In this example, runs with r2SCAN in VASP are made at different settings of strain along [100] under uniaxial stress until the mean nearest-neighbour distance of Ru2Mo (C2/m) lies within 0.0020 Å of 2.6614 Å. Only the settings 0, +1, +2 and +3 % can be computed.

We begin at 0 %, which yields 2.6315 Å. The current value is too low, and stretching a crystal usually moves its atoms apart. Accordingly, +2 % is chosen next. It gives 2.6539 Å. From a linear estimate based on the last two runs, the target should be reached at roughly +2.7 %. The nearest available setting is +3 %, so the next run is made there. It gives 2.6616 Å. Since this value is within the tolerance, no further run is needed. In total, the search took three runs.